Search over biaxial strain in the (0001) plane for a set minimum direct gap of K5AgS3 (P-62m)

The question is which biaxial strain in the (0001) plane brings the minimum direct gap of K5AgS3 (P-62m) to 1.647 eV, within 0.008 eV. Calculations with r2SCAN in VASP 6.6.1 answer it. All crystal structures come from an earlier relaxation with PBEsol. The set of possible settings is limited to -3, -1.5, 0, +1.5 and +3 %.

At +1.5 %, the first result is 1.565 eV. The value is too low, and one run gives no direction. So the next run is at 0 %. It gives 1.610 eV. The linear estimate from the last two runs is about −1.2 %. The closest setting on offer is −1.5 %. The result is 1.646 eV. This matches the target within the tolerance. The search ends here.